**Biaxial strain in the (001) plane as a handle on the volume per atom of Li2MnF6 (P4_2/mnm)**

So, for Li2MnF6 (P4_2/mnm), we're looking for the biaxial strain in the (001) plane where the volume per atom comes out at 9.90 Å³, within 0.02 Å³. Each run is a PBEsol calculation in VASP 6.6.1. Before guessing, remember that the setting can only be -2.4, -1.6, -0.8 and 0 %, because those are the runs we are able to do.

We start at −1.6 % and get 9.95 Å³. We are too high at this point. The physics helps here: stretching a crystal usually gives it more volume. So we move to −2.4 %, and that gives 9.84 Å³. Here the target, 9.90 Å³, is bracketed by −2.4 % and −1.6 %, and there is nothing available in between. Neither result is close enough. −1.6 % comes nearest, at 9.95 Å³. Interpolating linearly, the target would sit at roughly −1.96 %.